The electron affinity of films that contain oxygen and the closest match to a target

The task is to find, among 12 films that contain oxygen, one with an electron affinity of 3.626 eV within 0.100 eV. Candidates are calculated one by one with SCAN in VASP. Before these calculations, the structures had been relaxed with r2SCAN.

The table gives the band gap of the candidates, known from earlier calculations.

```
candidate,crystal structure,film,band gap (eV)
Ba2SnPbO6(100),I4/m,11.8 Å,0.476
PbO2(001),rutile,6.8 Å,0.242
AgReO4(001),I4_1/a,5.7 Å,2.199
Ag2SO4(010),Fddd,14.2 Å,1.587
NaIO4(001),I4_1/a,8.8 Å,2.752
Al2Ge2O7(001),C2/c,13.7 Å,4.006
TaNbO5(010),P2_1/m,9.6 Å,2.420
BiVO4(001),I4_1/a,11.6 Å,2.434
SiO2(110),rutile,14.8 Å,4.648
HfO2(100),Pca2_1,10.4 Å,4.588
TiSiO4(010),Pmc2_1,15.3 Å,3.472
BaO(001),rock salt,5.5 Å,2.235
```

Among films that contain oxygen, a larger band gap has mostly gone with a smaller electron affinity in earlier results, and the search uses this as a guide. First comes TaNbO5(010). Its electron affinity is 4.057 eV. The value is too high. With a larger band gap of 2.752 eV, NaIO4(001) is next and gives 5.959 eV. Against the rule of thumb, NaIO4(001) moved the result away from the target. The band gap alone does not decide the outcome. To lower the result, a crystal with a larger band gap is taken: SiO2(110) (4.648 eV). Its result is 3.628 eV. Its result meets the target of 3.626 eV within the tolerance, and the search among the crystals ends.